# Selection of a crystal by transverse speed of sound from crystals that contain palladium

The task was to identify which of 9 crystals that contain palladium has a transverse speed of sound of 2.22 km/s within 0.01 km/s. The transverse speed of sound was computed successively for individual candidates with EAM in LAMMPS. As a starting point, the table below lists the volume per atom of each candidate as obtained in earlier calculations.

| candidate | structure | volume per atom (Å³) |
|---|---|---|
| Fe2PdPt | P3m1 | 13.123 |
| CoNi2PdPt | Pc | 12.551 |
| Fe2PdPt | Cmmm | 12.980 |
| Fe2Ni2PdPt3 | Pmmm | 12.790 |
| Fe2Ni2PdPt3 | Cmmm | 12.789 |
| AlPd7 | I4/mmm | 14.941 |
| Fe3Pd | C2/m | 12.607 |
| Co2Ni3Pd2Pt | Pmm2 | 12.424 |
| CoNiPd2Pt2 | P2_1/m | 13.504 |

Among crystals that contain palladium, a larger volume per atom has mostly been found together with a lower transverse speed of sound in earlier results, and the selection of candidates was guided accordingly.

We began with AlPd7, for which the transverse speed of sound is 2.05 km/s.

To raise the result, we selected a crystal with a smaller volume per atom: CoNiPd2Pt2, at 13.504 Å³. Its calculation yields 2.08 km/s.

The value lies below the target. The next candidate, Fe3Pd, has a smaller volume per atom of 12.607 Å³ and gives 2.22 km/s.

As this value matches the target within the tolerance, the search ends with this crystal, after three runs in total.